**Locating a desired value of mean nearest-neighbour distance among crystals of three elements**

Among 12 crystals of three elements, a crystal with a mean nearest-neighbour distance of 1.671 Å, within 0.030 Å, was sought by calculating the mean nearest-neighbour distance of one candidate after another with MACE-MPA-0 in MACE.

The mean atomic mass of each candidate is already known and is listed in the following table.

<table>
<tr><th>candidate</th><th>mean atomic mass (u)</th></tr>
<tr><td>PdPtSi (P3m1)</td><td>109.9</td></tr>
<tr><td>Zr7HfN8 (C2/m)</td><td>58.1</td></tr>
<tr><td>YCo2Ge2 (I4/mmm)</td><td>70.4</td></tr>
<tr><td>TiSiO4 (Pmma)</td><td>23.3</td></tr>
<tr><td>LaMg2Mn (P4/mmm)</td><td>60.6</td></tr>
<tr><td>Hf3Nb2S10 (I4/mmm)</td><td>69.5</td></tr>
<tr><td>Cd6SeS5 (P-3m1)</td><td>76.1</td></tr>
<tr><td>Mg8S3O5 (C2)</td><td>23.2</td></tr>
<tr><td>FeNiPt (Imm2)</td><td>103.2</td></tr>
<tr><td>BeCo2Si (Heusler)</td><td>38.7</td></tr>
<tr><td>FeCoSn2 (P6/mmm)</td><td>88.0</td></tr>
<tr><td>Pd3Pt3Si2 (Pmmm)</td><td>120.1</td></tr>
</table>

For crystals of three elements, earlier calculations indicate that the mean nearest-neighbour distance is mostly larger where the mean atomic mass is higher. The search made use of this. A calculation for FeNiPt, the first candidate, yields 2.597 Å. Too high a value calls for a lower mean atomic mass, so TiSiO4, with 23.3 u, follows and gives 1.687 Å. This crystal is therefore the one that was sought, and the search ended there.